Using PBEsol in GPAW 26.7.0, I search for the strain along [0001] under uniaxial stress that gives Li3As (P6_3/mmc) a minimum direct gap of 1.64 eV, with a tolerance of 0.01 eV. The workflow only runs at a fixed set of settings, so I can choose among 0, +1, +2 and +3 % and no other values.

I start at +2 %, which gives 1.55 eV. This is too low. To learn which way to move, I run a second point at 0 %, which gives 1.72 eV. The straight line through the last two results crosses the target at about +0.9 %. At the nearest setting, +1 %, I get 1.64 eV. The search is complete after three runs, as the result falls within the tolerance.